# A screen of crystals that contain strontium by formation energy

Among 9 crystals that contain strontium, we seek one whose formation energy is −0.49 eV/atom within 0.10 eV/atom, calculating candidates one by one with PBEsol in VASP 6.6.1.

The table below lists the volume per atom of every candidate, taken from earlier calculations.

| candidate | structure | volume per atom (Å³) |
|---|---|---|
| SrCaZrMoO6 | Pmmm | 13.04 |
| BaSr3Sn4O12 | Im-3m | 13.60 |
| SrCo2 | cubic Laves | 16.36 |
| SrCaZrTiO6 | Pmm2 | 13.08 |
| SrCa2Te3 | P-3m1 | 32.84 |
| SrTiSi2 | Pmc2_1 | 21.79 |
| SrSn2P2 | P-3m1 | 26.16 |
| SrPbO2 | P4/mmm | 17.12 |
| SrNbO3 | P4/mbm | 12.90 |

Among crystals that contain strontium, a larger volume per atom mostly goes with a higher formation energy, according to earlier results. The search uses this trend to pick the next candidate. SrNbO3 comes first and gives −2.98 eV/atom. The value is too low, which points to a larger volume per atom. The next candidate, SrSn2P2 at 26.16 Å³, gives −0.32 eV/atom. A value that is too high calls for a smaller volume per atom, so SrPbO2, whose volume per atom is 17.12 Å³, is calculated next, giving −1.95 eV/atom. With the result below the target, the search moves to a larger volume per atom and takes SrTiSi2 (21.79 Å³), which gives −0.34 eV/atom. The results so far, read with the rule that directed the search, narrow the volume per atom of the wanted crystal to the range from 17.12 Å³ to 21.79 Å³. No candidate not yet computed falls within it, so the search ends here after four runs. The best approach to the target of −0.49 eV/atom was −0.34 eV/atom, obtained for SrTiSi2.